The question is at which biaxial strain in the (001) plane the volume per atom of In2CoNi (P4/mmm) reaches 15.400 Å³, within 0.020 Å³. Calculations with MACE-MPA-0 in MACE answer it. Runs are available only at -2.4, -1.6, -0.8 and 0 %.

Run one is at -1.6 % and gives 15.303 Å³. So far the result is too low. Because stretching a crystal usually gives it more volume, the search moved to -0.8 %. That run gave 15.373 Å³. The last step went the right way but not far enough. The next run is at 0 %. It gives 15.449 Å³. No setting meets the target of 15.400 Å³. The two neighbouring settings -0.8 % and 0 % give results on either side of it. Both miss the tolerance. The best available setting is -0.8 %, which gives 15.373 Å³. Linear interpolation puts the target near -0.52 %.

The runs are summarized in the table below. They appear in the order in which they were carried out.

```
strain (%)  volume per atom (Å³)
-1.6                      15.303
-0.8                      15.373
0                         15.449
```